The task was to find which of 12 crystals that contain lanthanum has a maximum zone-centre phonon frequency without LO shift of 339.9 cm⁻¹, within 30.0 cm⁻¹. The maximum zone-centre phonon frequency without LO shift was calculated for one candidate at a time with PBEsol in VASP.

Previously calculated bulk moduli of the candidates are listed below.

\begin{tabular}{lr}
\hline
candidate & bulk modulus (GPa) \\
\hline
La2S3 (P-3m1) & 61.5 \\
NaLaTi2O6 (P4/mmm) & 192.2 \\
La2Hg (I4/mmm) & 37.0 \\
LaAlHg2 (Heusler) & 69.8 \\
LaScIn2O6 (P-6m2) & 132.3 \\
LaRh2Si2 (I4/mmm) & 143.6 \\
CaLaAlO4 (I4mm) & 167.8 \\
LaPdSn (half-Heusler) & 79.2 \\
LaRh3B (Pm-3m) & 186.4 \\
KLaTi2O6 (Fm-3m) & 193.0 \\
LaPd2Ge2 (I4/mmm) & 118.6 \\
CsLaCl4 (R-3m) & 23.8 \\
\hline
\end{tabular}

Earlier results for crystals that contain lanthanum showed that those with a higher bulk modulus mostly had a higher maximum zone-centre phonon frequency without LO shift. This trend was used to choose the next candidate. The initial candidate, LaAlHg2, yielded a maximum zone-centre phonon frequency without LO shift of 139.0 cm⁻¹. To bring the value up, a higher bulk modulus was needed. LaPd2Ge2, at 118.6 GPa, was calculated and returned 228.7 cm⁻¹. By linear estimate, the target corresponded to a bulk modulus of about 179.1 GPa. LaRh3B was the closest remaining match at 186.4 GPa and gave 493.9 cm⁻¹. A straight-line estimate through the two latest results pointed to a bulk modulus near 147.0 GPa. Among the candidates left, LaRh2Si2 (143.6 GPa) was closest. Its result was 360.3 cm⁻¹. The result met the target of 339.9 cm⁻¹ within the tolerance, so this was the crystal being sought.